The task: find the strain along [110] under uniaxial stress at which ZrCu (CsCl type) has a transverse strain of -0.237 %, within 0.040 %. We use PBEsol in VASP 6.6.1 for each run. Keep the available settings in mind. They are -1, -0.5, +0.5 and +1 %, and nothing in between.

We start at +1 %. The result is -0.424 %.
The last value was too low. Since a crystal that is stretched in one direction usually shrinks across it, the right move is toward -0.5 %. The result there is 0.216 %.
Draw a straight line through the last two results. It hits the target near +0.56 %. We run at +0.5 %, the closest setting we have, and get -0.220 %.
Good, that is within the tolerance. No more runs are needed.